## Finding the strain along [001] under uniaxial stress that gives AlCo (P2_13) a desired transverse strain

The question addressed here is at which strain along [001] under uniaxial stress the transverse strain of AlCo (P2_13) reaches -0.234 %, within 0.030 %, and it is answered by PBEsol calculations in VASP. Calculations are available only at -1, -0.5, +0.5 and +1 %, so the answer can be given only in terms of these settings.

The first setting tried is -0.5 %, which gives 0.133 %.

It is established that a crystal that is stretched in one direction usually shrinks across it. As the value found up to this point is too high, the search continued at +1 %, where the calculation gave -0.254 %.

Since this agrees with the target of -0.234 % within the tolerance, no further runs are needed.

Between the runs already made, the value of exactly -0.234 % would be reached at roughly +0.922 %, according to an interpolation.